**The band gap of crystals of space group P3m1 that contain oxygen and the search for a target value**

To find the crystal among 14 crystals of space group P3m1 that contain oxygen whose band gap is 4.71 eV, within 0.20 eV, the candidates were calculated one by one with VASP 6.6.1 at the r2SCAN level. The geometries were not relaxed as part of these calculations, but had been relaxed beforehand with PBEsol. Since the mean atomic mass is already available for every candidate, it is given in the following table.

```
candidate  mean atomic mass (u)
Hf2WSiO8                  58.07
TiSi3O8                   21.68
Si3SnO8                   27.58
Ti2SiPbO8                 38.25
AgSbTeO                   93.31
LaYO3                     55.16
CaZnO2                    34.36
GaAgSO                    56.41
AgSbSO                    69.42
ScGa2InO6                 39.52
Mg4GeSnO8                 29.75
TiSiSn2O8                 36.78
ZrSi3O8                   25.29
WSiGe2O8                  40.43
```

Among crystals of space group P3m1 that contain oxygen, previous results suggest that when the mean atomic mass is higher, the band gap is mostly smaller, so this relation was used to select candidates. Starting with Hf2WSiO8, the band gap comes out as 0.00 eV. The result is too low, which points to a lower mean atomic mass. The next candidate is therefore TiSi3O8, with a mean atomic mass of 21.68 u, and it gives 4.75 eV. This is close enough to the target of 4.71 eV, so this crystal is the one that was sought, found after two runs.